# Biaxial strain in the (0001) plane as a means of setting the minimum direct gap of TiAsCl (P3m1)

For TiAsCl (P3m1), the question is which biaxial strain in the (0001) plane brings the minimum direct gap to 0.92 eV, within 0.01 eV. This is answered by calculations with LDA in Elk 10.4.9. The geometries were taken from a preceding relaxation with PBE+D3(BJ). Runs are limited to 0, +1, +2 and +3 %, and no intermediate settings are available.

The first run, at 0 %, gives 0.82 eV. At the extreme setting used first, the value was too low. Settings on one side are therefore the only ones left, and +2 % was tried next. It gave 0.89 eV. A straight line through the last two runs reaches the target at about +2.9 %. The nearest available setting is +3 %, which gives 0.92 eV. This agrees with the target of 0.92 eV within the tolerance, and the search ends after three runs.